# Finding the right strain along [100] under uniaxial stress for a chosen volume per atom in SiO2 (Ima2)

The goal is a volume per atom of 17.467 Å³ for SiO2 (Ima2), give or take 0.008 Å³. The question is what strain along [100] under uniaxial stress gets there. We use PET-OMAD-S+D3(BJ) calculations in UPET 0.3.1 to find out. Runs were possible at a fixed set of settings only. These were -2.4, -1.2, 0, +1.2 and +2.4 %.

The search begins at +1.2 %, with a result of 17.539 Å³.

The result is above the target. We need a second point to learn the direction. At +2.4 %, we get 17.465 Å³.

This is close enough to the target of 17.467 Å³. The search stops after two runs.